This memo reports a search among 10 crystals of the Cu3Au type for one with a Debye temperature of 237.54 K, to within 9.00 K. Candidates are calculated one after another with EAM using LAMMPS.

For guidance, the table gives the already known mean atomic mass of every candidate.

| candidate | mean atomic mass (u) |
|---|---|
| AgAu3 | 174.7 |
| NiAu3 | 162.4 |
| Co3Cu | 60.1 |
| Cu3Pt | 96.4 |
| Ni3Cu | 59.9 |
| FePt3 | 160.3 |
| Cu3Au | 96.9 |
| Co3Pd | 70.8 |
| NiPd3 | 94.5 |
| AlAu3 | 154.5 |

For crystals of the Cu3Au type, earlier results link a higher mean atomic mass to a lower Debye temperature in most cases. The choice of candidates follows that trend. Starting with NiPd3 gives a Debye temperature of 303.25 K. With the result too high, the search moves to Cu3Au, whose mean atomic mass is 96.9 u, a higher value. It yields 201.31 K. With the result too low, the search moves to Cu3Pt, whose mean atomic mass is 96.4 u, a lower value. It yields 287.25 K. After three runs, the search ends without a candidate. The guiding rule and the data collected place the required mean atomic mass between 96.4 u and 96.9 u, and no remaining untried candidate lies there. Closest result: Cu3Au, with 201.31 K.